Share of Ga replaced by Al as a means of setting the formation energy of CaGa4O7 (C2/c)

The aim is to find the share of Ga replaced by Al that brings the formation energy of CaGa4O7 (C2/c) to -2.537 eV/atom with a tolerance of 0.050 eV/atom. Calculations are carried out at the PBE level in the unnamed plane-wave code. The search is restricted to the discrete settings 0, 25, 50, 87.5 and 100 %.

A first run is performed at 25 % and gives -2.312 eV/atom. The value is too high. Since one run alone does not show which way to proceed, a further run is made at 0 %, which yields -2.076 eV/atom. From a linear estimate through the last two points, the target should lie at roughly 49 %. At 50 %, the closest available setting, we obtain -2.551 eV/atom. This value meets the target within the tolerance, and no further calculations are required.